The question here is which biaxial strain in its plane brings the maximum zone-centre phonon frequency without LO shift of ScSbTe2Se (single layer) to 247.8 cm⁻¹, within 0.6 cm⁻¹. We answer it with PET-OMAD-S calculations in UPET 0.3.1. Runs are possible at -2.4, -1.2, 0, +1.2 and +2.4 %, and at no other settings.

The first run, at 0 %, gives 243.6 cm⁻¹. The value is below the target, and it is not yet clear which way the setting should change. At -1.2 % the result is 245.7 cm⁻¹. On a straight line through the last two points, the target sits at about -2.4 %. The closest setting available is -2.4 %, with a result of 247.7 cm⁻¹. That is close enough, and the search ends.